To find a crystal among 13 crystals of space group P-4m2 with a transverse speed of sound of 1.50 km/s, within 0.07 km/s, the candidates were calculated one by one with PBEsol, using VASP. The volume per atom of each candidate was already known from earlier calculations and is listed below.

<table>
<tr><th>candidate</th><th>volume per atom (Å³)</th></tr>
<tr><td>MgCuO2</td><td>10.588</td></tr>
<tr><td>TlCuTe2</td><td>30.722</td></tr>
<tr><td>Si7Ge</td><td>20.353</td></tr>
<tr><td>SiGeSn6</td><td>31.190</td></tr>
<tr><td>Hg2TeSe</td><td>31.740</td></tr>
<tr><td>Ga3InSb4</td><td>30.085</td></tr>
<tr><td>Pt2NCl</td><td>15.018</td></tr>
<tr><td>GaAlAs2</td><td>22.817</td></tr>
<tr><td>Zn2SO</td><td>15.190</td></tr>
<tr><td>Ga3InAs4</td><td>24.009</td></tr>
<tr><td>Al2Ga2Sb3P</td><td>26.670</td></tr>
<tr><td>Ga3InP4</td><td>21.341</td></tr>
<tr><td>TaW7</td><td>16.180</td></tr>
</table>

Earlier results for crystals of space group P-4m2 showed that those with a larger volume per atom mostly had a lower transverse speed of sound, and this guided the choice of candidates. For the first candidate, MgCuO2, the calculation gave a transverse speed of sound of 2.99 km/s. The result was too high. A candidate with a larger volume per atom was therefore chosen, GaAlAs2 at 22.817 Å³, and it gave 3.02 km/s. The calculation for GaAlAs2 did not follow the rule of thumb and led away from the target, so the volume per atom was not the only factor. Further candidates were then tried. Since the result was too high, the next candidate was chosen with a larger volume per atom. This was Hg2TeSe (31.740 Å³), which gave 1.29 km/s. The last two results, joined by a straight line, pointed to a volume per atom of about 30.657 Å³. The nearest remaining candidate, TlCuTe2 with 30.722 Å³, gave 1.52 km/s. This crystal therefore matched the target of 1.50 km/s, and the search was complete after four runs.